Searching crystals that contain silver for a given density

Which of these 10 crystals that contain silver has a density of 15.8 g/cm³, within 0.4 g/cm³? We'll check them one by one, using LDA in VASP 6.6.1.

What we know going in is the mean atomic mass of every candidate:

```
candidate           mean atomic mass (u)
CdAg (R-3m)                          110
AgPt3 (Fm-3m)                        173
La3Ag (Cu3Au type)                   131
TiAgHg2 (P4/mmm)                     139
La3Ag (ReO3 type)                    131
NaAg (rock salt)                      65
BaAg2As2 (I4/mmm)                    101
TaAgO3 (R-3c)                         67
ZnAg (Cmmm)                           87
Sr3Ag (Cu3Au type)                    93
```

For crystals that contain silver, a higher mean atomic mass mostly goes with a higher density. That is what earlier results show. So it guides our choice.

The first run is Sr3Ag, and it gives 4.3 g/cm³. That's below the target. We go for a higher mean atomic mass: AgPt3, with 173 u. Result: 19.0 g/cm³. The value is too high, so we move to a lower mean atomic mass. We take TiAgHg2 (139 u) and get 12.8 g/cm³. Here is where the search stands after three runs. Going by the results and the rule that guided us, the crystal we want should have a mean atomic mass between 139 u and 173 u. No candidate left to try sits in that window. The closest result was for TiAgHg2, with 12.8 g/cm³.